The aim is to find the biaxial strain in its plane at which Bi2TeSe2 (single layer) has an ionisation energy of 6.004 eV, within 0.006 eV. Each run is a PBE calculation in Quantum ESPRESSO. No settings other than -1.5, -0.75, 0, +0.75 and +1.5 % can be run.

Run 1, at 0 %: 5.963 eV. This is below the target. One run does not show which way to go, so a second run is made at -0.75 %. It gives 5.930 eV. The last two results, joined by a straight line, reach the target at about +0.93 %. At +0.75 %, the nearest available setting, the result is 6.002 eV. That meets the target of 6.004 eV. Search complete.